# Tuning the mean nearest-neighbour distance of Tl8Te2SeC4S (R3m) by biaxial strain in the (11-20) plane

Target: a mean nearest-neighbour distance of 2.4046 Å for Tl8Te2SeC4S (R3m), within 0.0010 Å. Setting: biaxial strain in the (11-20) plane. Method: r2SCAN in the unnamed plane-wave code. Calculations are available only at -2, -1, 0, +1 and +2 %.

A first run at +1 % yields 2.4244 Å. The current result is too high. It is known that stretching a crystal usually moves its atoms apart. The search therefore moves to -1 %, which gives 2.4119 Å. The last two runs suggest, by a straight line, about -2.2 %. The closest setting we can use is -2 %. It yields 2.4041 Å. The result lies within the tolerance. The search ends after three runs.